Search among crystals of four elements by band gap

Which of 12 crystals of four elements has a band gap of 3.7 eV, within 0.1 eV? The band gap is calculated for one candidate at a time with rSCAN in VASP. Structural relaxation preceded the calculations and was done with PBE. The following table lists the known mean atomic mass of every candidate.

```
candidate             mean atomic mass (u)
CoPtIr2Si4 (Pm)                         94
CdPb5Se2S4 (C2/m)                      120
Cs2Sn2Br3Cl3 (P-4m2)                    85
MgCdSe2O8 (C2/m)                        35
ZrNbSiC (R3m)                           56
HgGeBiAs (R3m)                         139
ScGaInN3 (I4mm)                         45
GaInBiI (P6_3mc)                       130
BaSrTi2O6 (Fm-3m)                       42
LaAl2BiO6 (Imm2)                        50
ZrTaNb4N6 (P3m1)                        61
Mg10ZnCdO12 (P-1)                       26
```

For crystals of four elements, earlier results point to a trend: a higher mean atomic mass mostly comes with a smaller band gap. The choice of candidates follows it.

The search begins with Cs2Sn2Br3Cl3, which gives 1.0 eV. The next candidate, Mg10ZnCdO12, has a lower mean atomic mass (26 u), as the last result was too low. It gives 3.7 eV. The target of 3.7 eV is met within the tolerance by this crystal, and no further candidates are needed.